# Finding the strain along [1-100] under uniaxial stress that gives Pb2SeS (R-3m) the wanted band gap

At which strain along [1-100] under uniaxial stress does Pb2SeS (R-3m) have a band gap of 0.46 eV? We accept a deviation of 0.01 eV. The calculations use PBE in VASP. You can run the calculation at -1.5, -1, -0.5 and 0 %, but at no other setting.

We start at -1.5 %. The result is 0.30 eV. The first setting was at the edge of the range. Its result is too low. The remaining settings all lie on one side of it. Next comes -1 %, which gives 0.36 eV. A straight line through the last two runs reaches the target at about -0.17 %. The nearest available setting is 0 %. It gives 0.46 eV. This is within the tolerance, so the search ends.